Which strain along [001] under uniaxial stress gives VO2 (rutile) the wanted mean nearest-neighbour distance?

For VO2 (rutile), the task is to find the strain along [001] under uniaxial stress at which the mean nearest-neighbour distance comes to 1.905 Å, give or take 0.001 Å. The runs were done with PBE in Quantum ESPRESSO 7.5. Since the calculations can only be done at -3.6, -2.4, -1.2 and 0 %, the question really comes down to which of these settings gets closest.

Starting at -2.4 %, the value is 1.910 Å. The current result is too high, and stretching a crystal usually moves its atoms apart. Putting those two together, the next setting to try was -3.6 %. It gave 1.904 Å. This is close enough to the target of 1.905 Å, and the search ends after two runs.